Determination of the pressure at which AlN (wurtzite) attains a given maximum zone-centre phonon frequency without LO shift

For AlN (wurtzite), the maximum zone-centre phonon frequency without LO shift depends on the pressure. The aim is to find the setting that gives 787.5 cm⁻¹ within a tolerance of 2.0 cm⁻¹, and r2SCAN+D4 calculations in the unnamed code are used for this. Only a limited set of settings is available for the calculations, namely 0, 3, 6, 9 and 12 GPa.

First, the calculation is carried out at 0 GPa. The result is 745.7 cm⁻¹.
The first run is made at an extreme setting and yields a value that is too low. The remaining settings all lie on one side of it, so 3 GPa is chosen next. The result is 756.7 cm⁻¹.
From a linear estimate based on the last two results, the target should be reached near 11.4 GPa. The run is therefore made at 12 GPa, the closest setting available, and 787.7 cm⁻¹ is obtained.
Since this lies within the tolerance, no further run is needed.